Search among crystals of space group Fm-3m for a given maximum zone-centre phonon frequency without LO shift

Which of the 10 crystals of space group Fm-3m reaches a maximum zone-centre phonon frequency without LO shift of 270.0 cm⁻¹, within 30.0 cm⁻¹? To answer this, WC calculations in SIESTA 5.4.2 are run for one candidate at a time. The table below lists the volume per atom for each candidate, taken from earlier calculations.

```
candidate,volume per atom (Å³)
Cs2LiSbI6,40.039
BaSrHf2O6,14.076
BaSrPb2O6,15.949
Sr2TiPbO6,13.480
Na2PdI6,35.385
Cs2LiInCl6,27.221
Cs2SnI6,40.913
TiCu3,12.364
Ba2TiPbO6,14.150
Ca2TiPbO6,13.099
```

The choice draws on earlier results for crystals of space group Fm-3m: those with a larger volume per atom mostly show a lower maximum zone-centre phonon frequency without LO shift.

The search opens with BaSrHf2O6, which gives 849.1 cm⁻¹. Since the result is above the target, the next candidate has a larger volume per atom. The choice is Na2PdI6 (35.385 Å³), which gives 210.0 cm⁻¹. Since the result is below the target, the next candidate has a smaller volume per atom. The choice is Cs2LiInCl6 (27.221 Å³), which gives 276.4 cm⁻¹. With this result, the crystal sought has been found.